## Which biaxial strain in the (111) plane gives GaCo (CsCl type) the volume per atom we want

This search looks for the biaxial strain in the (111) plane that gives GaCo (CsCl type) a volume per atom of 11.54 Å³, within 0.02 Å³. All runs use PBEsol in Quantum ESPRESSO. Only a fixed set of settings is available for runs, namely -1.5, -0.75, 0, +0.75 and +1.5 %.

At 0 %, the first calculation gives 11.42 Å³. We know that stretching a crystal usually gives it more volume. With the current value too low, that points toward +0.75 %, which comes out at 11.54 Å³. This is close enough to the target of 11.54 Å³, which ends the search after two runs.